For Ca (fcc), the biaxial strain in the plane normal to [111] is changed until the shortest interatomic distance comes to 3.827 Å, within 0.005 Å. Method: PBE. Program: the unnamed code. Runs are available only at -2.5, -2.08, -1.67, -1.25, -0.83, -0.42, 0, +1.67, +2.08 and +2.5 %.

The search starts at +2.08 %. The result is 3.915 Å. So far the value is too high. The search moves to +1.67 % because stretching a crystal usually moves its atoms apart. Result: 3.914 Å. Still short of the target, in the right direction. The next run is at −0.42 %, giving 3.891 Å. The last step moved toward the target but stopped short. A run further on, at −1.25 %, gives 3.859 Å. The last two runs, joined by a straight line, point to about −2.08 %. The closest available setting is −2.08 %, which gives 3.827 Å. That is close enough to 3.827 Å. Search done after five runs.